Setting the lattice parameter b of In2Ge2O7 (C2/m) by share of Ge replaced by Si

This search uses r2SCAN in the unnamed plane-wave code to find out at which share of Ge replaced by Si the lattice parameter b of In2Ge2O7 (C2/m) comes to 8.796 Å, within 0.002 Å. For this, the options are 0, 10, 16.67 and 25 %, with nothing outside that list.

First up is 0 %, giving 8.825 Å. Run one used an extreme setting, and its value was too high. That leaves settings on one side only, and 16.67 % comes next, giving 8.796 Å. That is within tolerance of the target, so the search stops here after two runs.